## W3Si5Ge (Fmm2): the lattice parameter a as a function of the pressure

This search looks for the pressure at which the lattice parameter a of W3Si5Ge (Fmm2) equals 4.44 Å, with a tolerance of 0.01 Å. The calculations are done with PET-MAD-S 1.6 in UPET 0.3.1. Results can be obtained at 0, 4, 8, 12 and 16 GPa, but not at intermediate settings.

Starting at 0 GPa, the calculation returns 4.55 Å.

It is established that pressure usually shortens the lattice parameters. With the value so far too high, the search continues at 4 GPa. The result is 4.52 Å.

A straight line through the last two runs reaches the target at about 14.7 GPa. The nearest available setting is 16 GPa, which gives 4.44 Å.

The search ends here, after three runs. The result is within the tolerance.